## Selecting from crystals of space group R32 by minimum optical phonon frequency

This search goes through 11 crystals of space group R32 to find one with a minimum optical phonon frequency of 130.1 cm⁻¹ within 3.0 cm⁻¹. The calculations use PET-OMat-S in UPET, one crystal at a time. Earlier calculations provide the bulk modulus for every candidate, as summarised below.

```
candidate,bulk modulus (GPa)
Cr3Mo3Pb2,117.03
Ru5Mo3,264.16
Cr3Ga2Mo3,215.85
Cr3Mo3Sn2,145.78
Nb5Mo3,199.33
W5Mo3,260.88
LiTiC2O6,65.95
Cr3Mo3Ge2,237.67
Mo3PC2,282.81
Ba3SrSi8,51.32
Hf3Ti3N4,209.47
```

The choice of candidates is guided by earlier results for crystals of space group R32, in which a higher bulk modulus mostly came with a higher minimum optical phonon frequency.

For LiTiC2O6, the first crystal calculated, the result is 87.6 cm⁻¹. That is below the target, so we choose Nb5Mo3, whose bulk modulus of 199.33 GPa is higher. It gives 97.4 cm⁻¹. The result lies below the target. We therefore move to a higher bulk modulus and calculate Mo3PC2 (282.81 GPa), which yields 157.5 cm⁻¹. From a linear estimate through the last two results, the target lies near a bulk modulus of 244.75 GPa. The closest remaining candidate is Cr3Mo3Ge2, at 237.67 GPa, which gives 139.1 cm⁻¹. A straight line through the last two results places the target at a bulk modulus of about 215.59 GPa. The closest remaining candidate is Cr3Ga2Mo3 (215.85 GPa), which gives 130.0 cm⁻¹. It matches the target of 130.1 cm⁻¹ within the tolerance, and the search stops after five runs.